A crystal with a chosen minimum direct gap among crystals of four elements

The question is which of 12 crystals of four elements reaches a minimum direct gap of 5.059 eV, within 0.100 eV. Each candidate is calculated in turn, with G0W0@PBE in VASP 6.6.1. These calculations start from structures relaxed with another method, r2SCAN. The table gives the known mean atomic mass of each candidate.

```
candidate           mean atomic mass (u)
Ba2ZrTiO6 (P4/mmm)                  51.0
Sc2TaNbO8 (P2)                      41.0
Sr2YSbO6 (Fm-3m)                    48.2
Ba2ScTaO6 (Pmm2)                    59.7
Li2YScS4 (C2/m)                     34.5
HfSi2GeO8 (Immm)                    36.3
BaCaTi2O6 (P4/mmm)                  36.9
MgZn2Se2S (P3m1)                    57.5
ZrTiCo2P2 (P-4m2)                   53.2
ZnCdSi2O6 (R3)                      33.0
TaSn2BiO6 (R-3)                     72.3
CsPbBrCl2 (P4/mmm)                  98.2
```

For crystals of four elements, earlier results link mean atomic mass and minimum direct gap. A higher mean atomic mass mostly comes with a smaller minimum direct gap. The choice below follows this.

1. The search starts with ZrTiCo2P2. Result: 2.008 eV.
2. This is too low. The next choice is ZnCdSi2O6, whose mean atomic mass is lower, at 33.0 u. It gives 5.122 eV.

The result is within the tolerance. This crystal is the answer. The search took two runs.